For Ge2N2O (Cmc2_1), the strain along [001] under uniaxial stress was sought at which the band gap equals 2.535 eV to within 0.020 eV, using CP2K 2026.2 with PBE+D3. The geometries were taken from an earlier relaxation with PBE. Of all conceivable settings, runs are possible only at -1.2, 0, +1.2 and +2.4 %.

The first setting tested was 0 %, giving 2.653 eV. Being above the target, this value calls for a second run to show which way to go. At +2.4 %, 2.484 eV was obtained.

A linear estimate from the last two results places the target near +1.7 %. The closest available setting is +1.2 %, which gave 2.579 eV. Between +1.2 % and +2.4 %, two adjacent settings, the target of 2.535 eV is crossed, but neither result is close enough to it. The nearest value is 2.579 eV, for +1.2 %. By linear interpolation, the target would be reached at about +1.8 %.